Using PBEsol in VASP, we calculate the ionisation energy of one candidate at a time, looking among 17 films with (100) faces that contain nitrogen for one that gives 5.347 eV within 0.090 eV. Earlier calculations give the band gap for every candidate, as shown in the following table.

```
candidate	crystal structure	film	band gap (eV)
Sc2InN3(100)	C2/m	13.6 Å	0.7
Sc3Al2N5(100)	C2/m	17.7 Å	0.3
Sc5InN6(100)	C2/m	9.5 Å	0.5
In3AsPN(100)	Imm2	4.0 Å	0.4
Ga2InN3(100)	Cmc2_1	14.9 Å	1.2
Sc3AlIn2N6(100)	C2/m	9.5 Å	0.5
Ga5P4N(100)	Imm2	7.4 Å	1.4
Si2Ge2PN3O2(100)	–	10 Å, P at the surface	1.9
RbAsC2N2(100)	–	9 Å, As at the surface	2.3
GaAl3N4(100)	Pmn2_1	7.8 Å	2.5
Zn2GaPN4(100)	I-4	11.1 Å	0.8
InAlN2(100)	Pna2_1	14.3 Å	1.0
AlGa2N3(100)	Cmc2_1	9.5 Å	2.3
Ga3As2N(100)	Imm2	5.6 Å	0.6
Al2Ga2P2NCl3(100)	–	10 Å, N at the surface	2.1
GaInN2(100)	Pmn2_1	10.0 Å	0.8
NaLiAsPN4(100)	I-4	9.9 Å	1.3
```

For films with (100) faces that contain nitrogen, earlier results suggest that a larger band gap usually goes with a higher ionisation energy. This helps us decide which candidate to try.

Our first calculation is for Sc2InN3(100), with a result of 4.122 eV. The result is below the target. Following the rule of thumb, we move to a larger band gap and choose Si2Ge2PN3O2(100) (1.9 eV), which gives 5.721 eV. A linear estimate from the last two results suggests a band gap of about 1.6 eV. Among the crystals still left, Ga5P4N(100) is nearest, at 1.4 eV. Its result is 5.510 eV. If the band gap and the result were linked by a straight line, the target would sit at about 1.0 eV. We choose InAlN2(100), whose band gap of 1.0 eV is closest, and get 5.358 eV. This lies within the tolerance, so the search ends with this crystal.